Pressure and the density of BaTe (rock salt): locating a target value

Exercise: at which pressure does the density of BaTe (rock salt) reach 5.10 g/cm³, within 0.03 g/cm³? We answer this with calculations using PBE in the unnamed code. The runs can be done at -1, 0, 0.3, 0.7, 1.5, 3, 5, 7.5 and 10 GPa. No other settings are possible.

The first setting is 1.5 GPa. The value there is 5.23 g/cm³. We have a value that is too high. It is known that pressure raises the density. This points to 0 GPa as the next setting. That run gives 4.99 g/cm³. Fit a straight line to the last two points. The target falls at about 0.69 GPa. So the next run is at 0.7 GPa. It gives 5.11 g/cm³. This is within the tolerance, so the search ends.